The transverse strain of Sc3InN4 (P4/mmm) should reach 0.195 %, within 0.040 %. The strain along [100] under uniaxial stress needed for this is found by PET-MAD-S 1.6 calculations in UPET 0.3.1. Only the settings -2, -1, +1 and +2 % are accessible to the calculations.

The first run, at −2 %, gives 0.407 %. As the value is too high and a crystal that is stretched in one direction usually shrinks across it, the next run uses +1 %. The result is −0.188 %. A straight line through the two latest results meets the target near −0.9 %, so −1 % is run next. It gives 0.201 %. This satisfies the target within tolerance, and the search ends.